Locating a crystal of required ionisation energy among films with (11-20) faces

Which of 13 films with (11-20) faces has an ionisation energy of 8.4 eV, within 0.1 eV? The ionisation energy is calculated with r2SCAN+D3(BJ) in GPAW, one candidate at a time. Before these calculations, the structures had been relaxed with a different method, PBEsol. The band gap of each candidate is known from earlier calculations and is listed below.

| candidate | crystal structure | film | band gap (eV) |
|---|---|---|---|
| Al2GaAs2P(11-20) | P3m1 | 4.0 Å | 2.21 |
| ZnHgSeS(11-20) | P3m1 | 8.0 Å | 1.68 |
| AlP(11-20) | wurtzite | 5.8 Å | 1.59 |
| SiGeSn2(11-20) | R3m | 4.3 Å, H-capped | 2.02 |
| GaInAsN(11-20) | P3m1 | 7.2 Å | 0.35 |
| AlInP2(11-20) | R3m | 8.0 Å | 1.73 |
| CsBrF6(11-20) | R-3 | 11.9 Å | 4.11 |
| Li3N(11-20) | P6/mmm | 12.6 Å | 1.01 |
| SrSi2(11-20) | R-3m | 5.8 Å | 0.19 |
| In2AsP(11-20) | P3m1 | 8.4 Å | 1.66 |
| Si2Sn(11-20) | P3m1 | 8.2 Å, H-capped | 1.41 |
| AlGa2As3(11-20) | P3m1 | 6.0 Å | 0.48 |
| CdHg2Te3(11-20) | P3m1 | 6.9 Å | 1.31 |

Earlier results for films with (11-20) faces show that those with a larger band gap mostly have a higher ionisation energy. This guides the choice of candidates.

For SiGeSn2(11-20), chosen first, the result is 5.1 eV. A candidate with a larger band gap should bring the value up. The next one is CsBrF6(11-20), whose band gap is 4.11 eV, and it gives 8.4 eV. With a result this close to 8.4 eV, this crystal is the one looked for, and the search is complete.